The question is: what biaxial strain in the (010) plane brings the density of TiTaNb2O8 (Pm) to 6.376 g/cm³, to within 0.009 g/cm³? The calculations use SevenNet-l3i5 in SevenNet. Only the following settings can be used in a run: -1.6, -0.8, 0, +0.8 and +1.6 %.

Starting at 0 %, the calculation gives 6.309 g/cm³.

At this point the result is too low. It is known that stretching a crystal usually lowers its density. Applying this, the next setting is -0.8 %, and the run gives 6.358 g/cm³.

Continuing in the same direction, we run at -1.6 %. The result is 6.402 g/cm³.

Here the search stops without success. The closest result is 6.358 g/cm³, from -0.8 %. It is one of two neighbouring settings, -1.6 % and -0.8 %, whose results lie on either side of the target of 6.376 g/cm³. Neither is within the tolerance. A straight line between these two results meets the target at about -1.13 %.